Aim: find among 9 crystals that contain selenium one whose volume per atom is 21.633 Å³, within 0.300 Å³. Candidates are run one by one with r2SCAN in VASP 6.6.1. The mean atomic mass of every candidate is already known and is listed below.

```
candidate,structure,mean atomic mass (u)
ScGa2InSe6,P-3m1,77.30
Mg2BeCd2HgSe6,Pm,79.74
Cd3Hg3Te5Se,P3m1,138.00
Mg3Pb3Se4S2,P4mm,89.54
BePb2SeS2,P3m1,94.42
Cd5HgSe6,P31m,103.04
YHSe,P-6m2,56.30
Pb4Se3S,Pmm2,137.22
Ge4Se3S,P4/mmm,69.94
```

The choice is steered by earlier results for crystals that contain selenium, in which mean atomic mass and volume per atom mostly rise together, a higher mean atomic mass going with a larger volume per atom.

1. A first run on YHSe returns a volume per atom of 16.665 Å³.
2. Since that is too low, Mg2BeCd2HgSe6 is run next for its higher mean atomic mass (79.74 u). It gives 25.881 Å³.
3. On a straight line through the last two results, the target would lie at a mean atomic mass of roughly 68.94 u. Among the remaining candidates Ge4Se3S comes closest, with 69.94 u. It gives 21.530 Å³.

That is the one. Three runs in all.